Selecting by ionisation energy from a set of films that contain tin

Among 15 films that contain tin, one with an ionisation energy of 4.6 eV, within 0.1 eV, is to be found. Candidates are calculated one by one with HSE06 in VASP 6.6.1. The atomic positions and cell shapes come from an earlier relaxation with PBEsol.

We start from known values. The band gap of each candidate has been calculated before, and the table shows the results.

```
candidate        crystal structure                     film  band gap (eV)
SnPbSeS(11-20)                 R3m                    4.2 Å            1.9
MgSnN2(11-20)                  R3m                    6.8 Å            1.4
SnC(10-10)                wurtzite          9.2 Å, H-capped            2.9
Ge3Sn(10-10)                 P-3m1         14.4 Å, H-capped            0.8
Si3Sn(11-20)                  P3m1          4.0 Å, H-capped            3.5
GeSn4Te5(11-20)               R-3m                    8.8 Å            0.7
MgSnO3(11-20)                  R-3                   10.6 Å            2.9
SnPb2TeSe2(010)               Immm                   13.1 Å            0.7
Cu2SnS3(010)                    Cc                   11.4 Å            1.0
TiSnO4(010)                   Cmmm                   13.3 Å            3.5
MgCdSnO4(010)                    –  10 Å, Mg at the surface            2.8
Li2SnN2(11-20)               P-3m1                    9.8 Å            1.9
MgSnCS(11-20)                  R3m                    3.8 Å            1.6
PtSnS(001)                   P2_13                    6.1 Å            1.4
SnSe(110)                rock salt                    8.4 Å            1.1
```

We can be guided by a trend seen before in films that contain tin: those with a larger band gap mostly have a higher ionisation energy. The first candidate is SnPb2TeSe2(010), and its ionisation energy comes out as 4.2 eV. Since the value is too low, we look for a larger band gap. Cu2SnS3(010), at 1.0 eV, gives 5.6 eV. A straight line through the last two results puts the target at a band gap of about 0.8 eV. Of the remaining crystals, Ge3Sn(10-10) comes nearest (0.8 eV), and it gives 4.6 eV. This crystal meets the requirement, and we stop here after three runs.